To find a work function of 2.3 eV within 0.1 eV among 11 films with (100) faces, the candidates are calculated one by one with PBEsol in VASP. The mean nearest-neighbour distance of the candidates, as obtained in earlier calculations, is summarised in the following table.

<table>
<tr><th>candidate</th><th>crystal structure</th><th>film</th><th>mean nearest-neighbour distance (Å)</th></tr>
<tr><td>InCo2Sb(100)</td><td>C2/m</td><td>6.0 Å</td><td>2.4883</td></tr>
<tr><td>WO2(100)</td><td>rutile</td><td>5.0 Å</td><td>1.9412</td></tr>
<tr><td>RuWO4(100)</td><td>Cmmm</td><td>10.1 Å</td><td>1.9223</td></tr>
<tr><td>LaNi2Si2(100)</td><td>–</td><td>8 Å, La at the surface</td><td>2.4016</td></tr>
<tr><td>Al5CoNi2Rh2(100)</td><td>C2/m</td><td>5.9 Å</td><td>2.3875</td></tr>
<tr><td>Sn4PbSe5(100)</td><td>I4/mmm</td><td>6.3 Å</td><td>2.8209</td></tr>
<tr><td>Ni2CuSn(100)</td><td>Ama2</td><td>4.2 Å</td><td>2.4814</td></tr>
<tr><td>VO2(100)</td><td>rutile</td><td>4.6 Å</td><td>1.7900</td></tr>
<tr><td>NbP2(100)</td><td>C2/m</td><td>7.7 Å</td><td>2.3822</td></tr>
<tr><td>Ba4Sr(100)</td><td>–</td><td>11 Å, Ba at the surface</td><td>4.1356</td></tr>
<tr><td>Co5Ru(100)</td><td>C2/m</td><td>12.2 Å</td><td>2.4329</td></tr>
</table>

Within films with (100) faces, earlier results link a larger mean nearest-neighbour distance to a smaller value of work function in most cases. The candidates are chosen accordingly.

1. The search starts with VO2(100), whose work function comes out as 5.4 eV.
2. To bring the value down, the next candidate is Ba4Sr(100), with a larger mean nearest-neighbour distance of 4.1356 Å. Its result is 2.4 eV.

This is the crystal that was looked for, and the search ends.